Step by step: reaching a chosen volume per atom in ZnF2 (rutile) by changing the uniaxial strain along z

Using PBEsol in the unnamed code, we calculate the volume per atom of ZnF2 (rutile) at several settings of the uniaxial strain along z, looking for the one that gives 11.96 Å³ within 0.02 Å³. Runs are available at 0, +0.6, +1.2, +1.8, +2.4 and +3 % and at no other settings.

Starting at +1.8 %, the calculation returns 11.81 Å³. Our current value is too low. Because stretching a crystal usually gives it more volume, the next run uses +2.4 %, and the result is 11.88 Å³. From a linear estimate through the last two runs we get about +3.09 %, so we run at the nearest available setting, +3 %. It gives 11.95 Å³. We are now close enough to the target of 11.96 Å³, and the search is complete after three runs.